Search for the share of Co replaced by Mn that gives CoB (Pnma) a target net spin moment per atom

The question is at which share of Co replaced by Mn the net spin moment per atom of CoB (Pnma) reaches 0.2 μB, within 0.1 μB. Calculations with PBEsol in the unnamed plane-wave code answer it. No runs can be made at settings other than 25, 50, 75 and 100 %.

Run 1: 50 %. Result: 0.5 μB. The result lies above the target. The direction of change is not yet known. A second run follows at 75 %. It gives 0.7 μB.

A linear estimate from the last two runs gives about 12 %. The closest setting available is 25 %. The run there gives 0.2 μB. The condition is fulfilled. No further runs are needed.

Every run described above appears in the next table. The order matches the order of the calculations.

| share replaced (%) | net moment per atom (μB) |
|---|---|
| 50 | 0.5 |
| 75 | 0.7 |
| 25 | 0.2 |